### Finding the thickness of a film with (110) faces at which GaAs (zinc blende) reaches a chosen minimum direct gap

This part asks at which thickness of a film with (110) faces the minimum direct gap of GaAs (zinc blende) comes to 1.474 eV, with a tolerance of 0.050 eV. To answer this, calculations were run with HSE06@PBE in GPAW 26.7.0. The crystal structures used here had been relaxed beforehand with a different method, PBE. Calculations can only be carried out at the following settings: 4.1, 8.2, 12.2 and 16.3 Å.

The value at 4.1 Å, the first setting tried, is 2.399 eV. Since the first result was too high and it came from the setting at the very end of the range, the search had to move in the only direction left. This led to 12.2 Å, which gave 1.458 eV. This meets the target of 1.474 eV within the tolerance, and the search ends.